### Screening of silicon-doped crystals for substitution energy

The aim is to find, among 15 silicon-doped crystals, one with a substitution energy of 1.52 eV to within 0.08 eV. Candidates are calculated one after another using PBEsol in GPAW 26.7.0. Known from earlier calculations, the change in volume per atom of the candidates is as follows.

```
candidate    crystal structure                      defect  change in volume (%)
Al4GaSb2As3               Imm2  Si-doped, cell of 30 atoms                 0.010
Al2B3P5                     Cm  Si-doped, cell of 30 atoms                 2.616
Al5B2As5P2                 R3m  Si-doped, cell of 42 atoms                -0.655
Al2SbP                   P-4m2  Si-doped, cell of 32 atoms                -0.725
AlBN2                     P3m1  Si-doped, cell of 36 atoms                 2.424
BN                 zinc blende  Si-doped, cell of 54 atoms                 3.854
GaIn2Te2Se                P3m1  Si-doped, cell of 24 atoms                -0.322
Ga2Pt             antifluorite  Si-doped, cell of 24 atoms                -0.538
AlGa2Sb2As                Imm2  Si-doped, cell of 30 atoms                 0.214
Al5GaAs6                  P3m1  Si-doped, cell of 48 atoms                -0.113
SrPd2Ge2                I4/mmm  Si-doped, cell of 25 atoms                -0.733
CuAsS                     Pnma  Si-doped, cell of 24 atoms                -0.927
Al4GaAs5                  Imm2  Si-doped, cell of 30 atoms                 0.064
Ga3Sb2As                 I-4m2  Si-doped, cell of 30 atoms                -0.495
AlB2AsP2                  Imm2  Si-doped, cell of 30 atoms                -0.961
```

Earlier results for silicon-doped crystals show that those with a larger change in volume per atom mostly have a higher substitution energy, and this guides the choice.

The first candidate is Si-doped AlB2AsP2, with a calculated substitution energy of 0.90 eV. The value is below the target. Moving to a larger change in volume per atom, the search turns to Si-doped Al5B2As5P2 (-0.655 %), which gives 1.23 eV. From a straight line through the two latest points, a change in volume per atom of about -0.386 % is expected to meet the target. Next comes Si-doped GaIn2Te2Se, whose change in volume per atom of -0.322 % is the closest available, with a result of 0.91 eV. With Si-doped GaIn2Te2Se, the value moves away from the target despite the rule of thumb, so the change in volume per atom cannot be all that counts. The search proceeds. A larger change in volume per atom is needed after this low result, and Si-doped Al4GaSb2As3, at 0.010 %, is calculated next, giving 1.55 eV. This crystal is therefore the one sought, and the search ends.